**Data on Ag2PdSn (Pm): density versus biaxial strain in the (001) plane**

The aim here is to find the biaxial strain in the (001) plane at which the density of Ag2PdSn (Pm) reaches 9.854 g/cm³ within 0.020 g/cm³, using PBE calculations in VASP 6.6.1. Runs are available at -2, -1, 0, +1 and +2 % and at no other settings, which means the setting in question can only be one of these.

A first calculation at -1 % yields 10.093 g/cm³. It is known that stretching a crystal usually lowers its density. With the current value too high, this pointed the search toward +1 %, and the run there gave 9.938 g/cm³. A linear estimate from the last two results places the target near +2.1 %. The closest setting available is +2 %, where the value is 9.842 g/cm³. Since the value is within the tolerance, the search ends at this run, having used three runs in total.

Taken together, the runs described above are summarized below in the order of their execution.

| strain (%) | density (g/cm³) |
|---|---|
| -1 | 10.093 |
| 1 | 9.938 |
| 2 | 9.842 |